# Which strain along a shortest lattice vector under uniaxial stress gives GaInS2 (single layer) the band gap we want

At what strain along a shortest lattice vector under uniaxial stress does the band gap of GaInS2 (single layer) come to 1.837 eV (within 0.006 eV)? To find out, we ran PBE calculations in GPAW. The available settings are -0.5, 0, +0.5 and +1 %, and no others can be run.

We start at +1 % and get 1.802 eV. With the first run at one end of the range and its value too low, the remaining choices all lie on one side. Running 0 % gives 1.879 eV. A linear estimate based on the last two runs lands at about +0.55 %. The run at the nearest setting, +0.5 %, gives 1.841 eV. That lands within the tolerance, so we are done after three runs.